This section describes a search among 10 crystals of three elements for a Young's modulus of 302.79 GPa, with a tolerance of 10.00 GPa. Calculations are performed with GFN1-xTB in tblite 0.8.0, one candidate at a time.

Earlier calculations provide the volume per atom for each candidate. These values are collected below.

| candidate | structure | volume per atom (Å³) |
|---|---|---|
| Si2Ge2Sn | R3m | 24.67 |
| Ag5AuCl6 | R3 | 27.72 |
| IrRu3O8 | P2/m | 10.79 |
| Ge5PbC6 | P3m1 | 13.13 |
| HfSi5N8 | Pm | 12.03 |
| Si5SnC6 | C2 | 11.54 |
| Cu3BrCl2 | Immm | 17.75 |
| Si2GeSn | Fmm2 | 25.94 |
| Ti3CN2 | Immm | 9.42 |
| Si4GeSn | Imm2 | 23.85 |

Earlier results for crystals of three elements show that those with a larger volume per atom mostly have a lower Young's modulus. This is used to guide the choice of candidates.

A first calculation is made for Si2GeSn, yielding 60.31 GPa. This result is below the target, so a crystal with a smaller volume per atom is taken next: Ti3CN2, whose volume per atom is 9.42 Å³. It gives 305.45 GPa. The target is thereby met within the tolerance, and this crystal is taken as the one looked for.